**Searching among crystals of space group P3m1 for a chosen effective hole mass**

Here we search among 10 crystals of space group P3m1 for a crystal with an effective hole mass of 2.1 mₑ, give or take 0.1 mₑ. Each candidate is calculated separately with LDA in VASP 6.6.1.

The table below lists the band gap of all candidates, taken from calculations done earlier.

| candidate | band gap (eV) |
|---|---|
| CuI | 1.59 |
| Al3In3As5P | 0.51 |
| LaScO3 | 3.52 |
| Al2CS | 1.56 |
| Al6As5P | 1.26 |
| Rb2KTaNb2O9 | 1.92 |
| Mg3ZnS4 | 2.65 |
| Mg3ZnO4 | 2.18 |
| Mg3ZnSe4 | 1.87 |
| Zn4SeS3 | 1.59 |

For crystals of space group P3m1, earlier results suggest that a larger band gap usually goes together with a larger effective hole mass. This gives us a useful hint about which candidate to try next.

For Rb2KTaNb2O9, the first candidate, the result is 1.4 mₑ. This is too low, so we next try a crystal with a larger band gap: Mg3ZnS4, whose band gap is 2.65 eV. It gives 0.6 mₑ. Contrary to the rule, Mg3ZnS4 takes us further from the target. Clearly the band gap alone does not decide the outcome, so we carry on. Since the result is too low, the next candidate should have a larger band gap. LaScO3, at 3.52 eV, gives 2.1 mₑ. So this is the crystal we were looking for, with a result close enough to 2.1 mₑ. The search took three runs.